The question is which of 11 crystals of space group P4/mmm reaches an elastic constant C11 of 274 GPa, to within 10 GPa. Each candidate is calculated separately with PET-OMat-S, using UPET. Each candidate's mean nearest-neighbour distance is known from earlier calculations. The values are:

```
candidate  mean nearest-neighbour distance (Å)
Fe2Co5Ni                                 2.479
W2MoO9                                   1.920
Sn2TeS                                   3.079
FeNi6Pd                                  2.493
Y2Ga8Cu                                  2.789
Ca2TiRuO6                                2.098
MnNi5Ir6                                 2.592
GeSnTeS                                  2.943
TaNbPt6                                  2.818
CaSm                                     3.606
CoNi6Pd                                  2.481
```

The choice is guided by earlier results for crystals of space group P4/mmm. In these, the crystals with a larger mean nearest-neighbour distance mostly have a lower elastic constant C11.

1. Starting with CaSm, we obtain 46 GPa.
2. Too low. Following the rule of thumb, we pick GeSnTeS, with a smaller mean nearest-neighbour distance of 2.943 Å. The result is 85 GPa.
3. The value is short of the target, so a crystal with a smaller mean nearest-neighbour distance comes next. For Fe2Co5Ni, with 2.479 Å, the result is 295 GPa.
4. From the last two results, a straight line points to a mean nearest-neighbour distance near 2.525 Å. FeNi6Pd is nearest among those left, with 2.493 Å, and gives 254 GPa.
5. The result is below the target. The next choice is a crystal with a smaller mean nearest-neighbour distance: CoNi6Pd, at 2.481 Å. It gives 265 GPa.

This crystal meets the target of 274 GPa within the tolerance. The search ends here, after five runs.